The task is to find the share of Se replaced by Te at which the mean nearest-neighbour distance of AlCuSeS (P-4) reaches 2.41 Å, within 0.01 Å. We answer this with r2SCAN calculations in GPAW. The settings we are able to run are 0, 25, 50, 75 and 100 %, and no others.

The first run, at 25 %, gives 2.34 Å. Too low so far. To see which way the value moves, we try 50 % and get 2.36 Å.

The last step went the right way but not far enough, so we go further, to 75 %. That gives 2.37 Å. The direction was right but the step was too small. Going on to 100 %, we get 2.41 Å. That is close enough to 2.41 Å, and the search ends after four runs.

For reference, here are all of the runs in the order they were carried out.

```
share replaced (%),mean nearest-neighbour distance (Å)
25,2.34
50,2.36
75,2.37
100,2.41
```